Which of 15 crystals of three elements has a maximum zone-centre phonon frequency without LO shift of 683 cm⁻¹? A deviation of up to 20 cm⁻¹ is accepted. The maximum zone-centre phonon frequency without LO shift is computed with HISS in the unnamed plane-wave code, for one crystal after another.

The search uses the known mean atomic mass of each candidate, given below.

```
candidate  structure  mean atomic mass (u)
Mg2Sc6C        Fm-3m                    37
Mg2Sc6N        Fm-3m                    37
Ti2VC3          Immm                    30
ScIn3N4        P-43m                    56
BaMgSi3        I-4m2                    49
Y3Zn2Cu       P4/mmm                    77
CdGeP2         I-42d                    62
AlIn3N4        P-43m                    53
CsPbBr3         Pnma                   116
In3BN4         P-43m                    51
Y3AlO          Pm-3m                    62
Pt4SiGe       P4/mmm                   147
GePbP2         I-42d                    85
TiAlPt2       P4/mmm                   116
ScGaO3          R-3c                    33
```

The choice of candidates is guided by earlier results for crystals of three elements. In these, the maximum zone-centre phonon frequency without LO shift is mostly lower when the mean atomic mass is higher. The first candidate is In3BN4. Its maximum zone-centre phonon frequency without LO shift comes out as 728 cm⁻¹. The value is too high. ScIn3N4 is calculated next, because its mean atomic mass of 56 u is higher. The result is 652 cm⁻¹. This result is too low. The next candidate therefore has a lower mean atomic mass. It is AlIn3N4, with a mean atomic mass of 53 u. Its result is 678 cm⁻¹. This is the crystal the search was looking for. It was found after three runs.